Suppose we need a crystal with an ionisation energy of 5.30 eV, within 0.10 eV, and we have 13 films with (110) faces to choose from. The ionisation energy is calculated with r2SCAN in VASP 6.6.1, one candidate at a time. The structures used here were not relaxed with the same method but had been relaxed beforehand with PBE. Before we start, it helps to look at what earlier calculations tell us. The following table gives the band gap for each candidate.

\begin{tabular}{lrrr}
\hline
candidate & crystal structure & film & band gap (eV) \\
\hline
InBi(110) & – & 10 Å, Bi at the surface & 0.325 \\
BaCl2(110) & fluorite & 12.9 Å & 5.470 \\
Ta2O5(110) & Cmmm & 14.9 Å & 2.715 \\
Ge(110) & diamond & 10.2 Å, H-capped & 0.874 \\
KI(110) & CsCl type & 12.3 Å & 3.756 \\
CdSiAs2(110) & I-42d & 8.5 Å & 1.009 \\
AlAs(110) & zinc blende & 6.1 Å & 0.576 \\
CsRbClF(110) & P4mm & 9.5 Å & 5.219 \\
SiGe(110) & zinc blende & 11.9 Å, H-capped & 1.257 \\
SiGeO4(110) & C222\_1 & 15.2 Å & 4.783 \\
BaS(110) & rock salt & 9.1 Å & 2.516 \\
InSb(110) & zinc blende & 11.7 Å & 0.774 \\
TlAs(110) & zinc blende & 6.7 Å & 0.412 \\
\hline
\end{tabular}

A helpful pattern comes from earlier results for films with (110) faces: when the band gap is larger, the ionisation energy is mostly higher too. We use this to decide where to look.

1. To get started, we calculate TlAs(110) and obtain 4.87 eV.
2. This is too low, so we next try a crystal with a larger band gap: CdSiAs2(110), whose band gap is 1.009 eV. It gives 5.33 eV.

With this result we have found the crystal we were after, and no further calculations are needed. In total, the search for 5.30 eV took two runs.